Finding the strain along [0001] under uniaxial stress at which AlCu (R-3m) reaches a target Fermi velocity

In this protocol the strain along [0001] under uniaxial stress is varied until the Fermi velocity of AlCu (R-3m), calculated with PBEsol in VASP 6.6.1, matches 9.374 ×10⁵ m/s within 0.020 ×10⁵ m/s. Within the present set of calculations, the setting can take only the values -1.2, 0, +1.2 and +2.4 %, and values in between are not accessible.

Starting at +1.2 %, we obtain 9.505 ×10⁵ m/s. This value is too high, and since a single run does not show which way to go, a second run is made at 0 %. It gives 9.604 ×10⁵ m/s. From a straight line through the last two points, the target should lie at about +2.8 %. The closest setting that can be used is +2.4 %, which yields 9.363 ×10⁵ m/s. That is close enough to the target, so the search stops at this point, having taken three runs.